In this exercise we ask at which pressure the mean nearest-neighbour distance of AlGaIn2S6 (R3) reaches 2.408 Å, within 0.002 Å. We answer it with PBE calculations in VASP 6.6.1. The available settings are limited to 0, 1, 2 and 4 GPa.

At 1 GPa, the first calculation gives 2.433 Å. So far the result is too high. Here it helps that pressure usually brings the atoms closer together. Following that, we move to 2 GPa, which gives 2.425 Å. From the last two results, a straight line suggests about 4.1 GPa. So we try 4 GPa, the nearest available setting. The result is 2.409 Å. We are within the tolerance now, and the search stops.